The target is a strain normal to the plane of 0.3 % for Mo2Se3S (P-3m1), within 0.1 %, and the setting to be found is the biaxial strain in the (0001) plane. All runs use r2SCAN+D3(BJ) in VASP 6.6.1. Runs are possible at -1.5, -0.75, +0.75 and +1.5 % and at no other setting.

At -1.5 %, the first calculation gives 0.7 %. So far the result is too high. It is known that a crystal that is stretched in a plane usually gets thinner across it, and this points to -0.75 % as the next setting. That run gives 0.4 %. This is within the tolerance, so the search ends here after two runs.